The aim is to find which of 13 crystals that contain aluminium has a refractive index of 2.855, to within 0.040. The refractive index is calculated with PBEsol in Quantum ESPRESSO 7.5, one candidate at a time.

Previous calculations give the band gap for each of the candidates. These values are set out in the table that follows.

```json
[
  {"candidate": "AlF3 (ReO3 type)", "band gap (eV)": 7.49},
  {"candidate": "ScAl5N6 (C2/m)", "band gap (eV)": 2.56},
  {"candidate": "YAlN2 (P-4m2)", "band gap (eV)": 0.79},
  {"candidate": "Al2InN3 (P-3m1)", "band gap (eV)": 2.48},
  {"candidate": "AlBN2 (Pmn2_1)", "band gap (eV)": 4.00},
  {"candidate": "ScAl5N6 (R3)", "band gap (eV)": 3.76},
  {"candidate": "ScAl2B3N6 (P31m)", "band gap (eV)": 3.48},
  {"candidate": "AlBP2 (R3m)", "band gap (eV)": 0.35},
  {"candidate": "LiAlS2 (I-42d)", "band gap (eV)": 3.37},
  {"candidate": "AlN (wurtzite)", "band gap (eV)": 4.08},
  {"candidate": "AlCuCl4 (P-42c)", "band gap (eV)": 2.59},
  {"candidate": "ZnAl2Se4 (spinel)", "band gap (eV)": 1.49},
  {"candidate": "Al2Ga3InN6 (P31m)", "band gap (eV)": 2.10}
]
```

The choice is guided by earlier results for crystals that contain aluminium: within that group, those with a larger band gap mostly show a lower refractive index.

The first calculation, for AlN, yields 2.129.

Since the result falls short of the target, ZnAl2Se4 is chosen next for its smaller band gap of 1.49 eV. Its value is 2.873.

This is the crystal sought, as its value is close enough to 2.855.